## Screening crystals of four elements for a specified minimum direct gap

Out of 14 crystals of four elements, I looked for one with a minimum direct gap of 5.02 eV, within 0.20 eV. Each candidate was calculated in turn using r2SCAN+rVV10 in the unnamed code.

The table below gives the mean atomic mass of every candidate, which was known beforehand.

| candidate | mean atomic mass (u) |
|---|---|
| As4Te4SeS (P2/m) | 92.1 |
| GeBiSbTe4 (R3m) | 130.5 |
| ZrHfSi2O8 (Pmmm) | 37.8 |
| K2Ge2Pb2O7 (P-3) | 57.7 |
| ZrTiPb2O6 (I4/m) | 64.9 |
| Li2WPbO6 (P4/m) | 50.1 |
| InGeSbS4 (R3m) | 62.5 |
| Mg2PbSe2S (P-3m1) | 74.3 |
| Li2MgNb2O7 (I4/mmm) | 28.0 |
| ZrTiCo2As2 (P-4m2) | 67.8 |
| Bi3SbTe5Se (Cm) | 146.6 |
| LuPbAsI2 (P-6m2) | 142.2 |
| Y2ZrSiO7 (Cm) | 37.2 |
| Li4GeCO6 (C2) | 17.4 |

Among crystals of four elements, previous results show that the minimum direct gap is mostly smaller where the mean atomic mass is higher, so the choice was guided by the mean atomic mass. The search started with InGeSbS4, giving a minimum direct gap of 0.27 eV. As this is too low, a crystal with a lower mean atomic mass was needed, and Li4GeCO6, at 17.4 u, gives 5.15 eV. As this falls within the tolerance, this crystal is the one sought, and no further crystals were examined.